**Target electron affinity: a search through films with (001) faces**

Target: an electron affinity of 3.67 eV, within 0.10 eV. Candidates: 9 films with (001) faces. Each is calculated in turn with PBEsol in Quantum ESPRESSO.

Earlier calculations give the mean nearest-neighbour distance for every candidate. The table lists them.

```
candidate,crystal structure,film,mean nearest-neighbour distance (Å)
LiGaO2(001),I4_1/amd,10.7 Å,1.9730
Cs2Te(001),Pnma,22.8 Å,3.6916
ScInO3(001),C2/m,19.7 Å,2.0643
BiS2(001),C2/m,13.2 Å,2.4309
NiWO4(001),P2/c,7.4 Å,1.8408
CsReO4(001),I4_1/amd,14.7 Å,1.9545
CaCl2(001),Pnnm,10.3 Å,2.6383
YVO4(001),I4_1/a,11.1 Å,1.8088
SnPbF4(001),–,"8 Å, Sn at the surface",2.2820
```

For films with (001) faces, earlier results link the mean nearest-neighbour distance to the electron affinity. A larger mean nearest-neighbour distance mostly means a smaller electron affinity. Candidates are chosen accordingly.

Run 1: YVO4(001). Result: 4.51 eV. Since the value is too high, ScInO3(001) follows. Its mean nearest-neighbour distance of 2.0643 Å is larger. The calculation gives 3.66 eV. The condition is fulfilled by this crystal. No further candidates are examined.